Matching a wanted longitudinal speed of sound within a set of crystals that contain indium

The aim is to find, among 10 crystals that contain indium, a crystal whose longitudinal speed of sound is 4.6 km/s to within 0.1 km/s. Candidates are calculated one after another using MACE-MPA-0 in MACE. The table below gives the known mean atomic mass for every candidate.

| candidate | structure | mean atomic mass (u) |
|---|---|---|
| Zn2Al3InO8 | Cm | 32 |
| In2CdSe4 | I-4 | 94 |
| GaIn4Sb4N | Cm | 103 |
| InTe | rock salt | 121 |
| Li2InNi | F-43m | 47 |
| Al2Ga2InAsP4 | Cm | 51 |
| Al8In2Sb4AsP5 | Cm | 58 |
| In2Ag2Te3Se | Fmm2 | 113 |
| Ta2InCuO6 | R32 | 64 |
| GaIn4Sb4As | Cm | 109 |

Previous calculations on crystals that contain indium show that a lower longitudinal speed of sound is mostly found together with a higher mean atomic mass. The next candidate is chosen with this in mind. Zn2Al3InO8 is calculated first. Its longitudinal speed of sound is 7.4 km/s. Since the value exceeds the target, the next candidate has a higher mean atomic mass. This is In2CdSe4 (94 u), which yields 2.9 km/s. A linear estimate places the target at a mean atomic mass of about 71 u. The closest remaining choice, Ta2InCuO6 with 64 u, returns 4.6 km/s. This crystal therefore meets the requirement, and the search concludes after three runs.